### Search over biaxial strain in the (100) plane for a target mean nearest-neighbour distance of CsRbSn2Br6 (P4/mmm)

The task was to determine at which biaxial strain in the (100) plane CsRbSn2Br6 (P4/mmm) has a mean nearest-neighbour distance of 3.157 Å to within 0.001 Å. I answered it with r2SCAN runs in VASP. The available settings are limited to 0, +1, +2 and +3 %, and I have no runs at any other value.

I began with a run at 0 %, which gave 3.145 Å. The value so far is too low. Since stretching a crystal usually moves its atoms apart, I moved to +2 %, which gave 3.165 Å. From a straight line through the last two runs I expected the target near +1.2 %. The run at +1 %, the nearest setting, gave 3.157 Å. The result lies within the tolerance of the target, so no further runs are needed.